Goal: a mean nearest-neighbour distance of 2.3958 Å (within 0.0005 Å) for MoS2 (P6_3/mmc), to be reached by adjusting the biaxial strain in the (0001) plane. All runs used PBE+D3(BJ) in GPAW 26.7.0. We could run the calculations at -1.5, -1, -0.5 and 0 %, and at no other settings.

Run 1 was made at −1 % and gave 2.3927 Å.

Since the value was too low and stretching a crystal usually moves its atoms apart, the setting was moved to −0.5 %. That run gave 2.3960 Å. The search ended here, since the result was inside the tolerance. Total: two runs.